The task is to find the pressure that brings the density of LiAlO2 (R-3m) to 3.55 g/cm³, within 0.01 g/cm³. Calculations with rigid-ion Morse in LAMMPS answer it. At present the workflow accepts just the settings 0, 3, 6 and 12 GPa.

The first run, at 0 GPa, gives 3.44 g/cm³.

The last run leaves the value too low. It is known that pressure raises the density. Accordingly, the next run takes 3 GPa, giving 3.50 g/cm³.

A straight line through the last two runs reaches the target at about 5.5 GPa. The nearest available setting is 6 GPa, and it gives 3.55 g/cm³.

This falls within the tolerance, which completes the search in three runs.